### Searching crystals of space group R-3 for a chosen minimum direct gap

To find which of 16 crystals of space group R-3 reached a minimum direct gap of 1.10 eV, within 0.10 eV, candidates were calculated singly with PBEsol in Quantum ESPRESSO.

For each candidate, the formation energy was known from previous calculations. These values are collected in the following table.

| candidate | formation energy (eV/atom) |
|---|---|
| In6WO12 | -1.74 |
| Na6InAuS4 | -0.74 |
| Li2NbSbO6 | -2.17 |
| MgHfB2O6 | -2.93 |
| Ti3SiO8 | -2.83 |
| CsAlC2O6 | -2.02 |
| Na2TaNbO6 | -2.64 |
| ZnSnO3 | -1.59 |
| Li2SbPO6 | -1.83 |
| Li2TaNbO6 | -2.70 |
| Li2VSbO6 | -1.97 |
| La2O3 | -3.39 |
| Li2TaSbO6 | -2.23 |
| Li6InAuS4 | -0.86 |
| NaPF6 | -2.78 |
| TaPb2BiO6 | -1.78 |

For crystals of space group R-3, earlier results suggested that a higher formation energy usually meant a smaller minimum direct gap, so the search followed that lead.

The search began with ZnSnO3, which gave 1.52 eV.

The value was too high, pointing to a higher formation energy. The next candidate, Li6InAuS4 with -0.86 eV/atom, gave 1.42 eV.

Too high, and the search moved to a higher formation energy, choosing Na6InAuS4 (-0.74 eV/atom), which gave 1.04 eV.

This was the crystal in question, since its value lay within the tolerance of the target.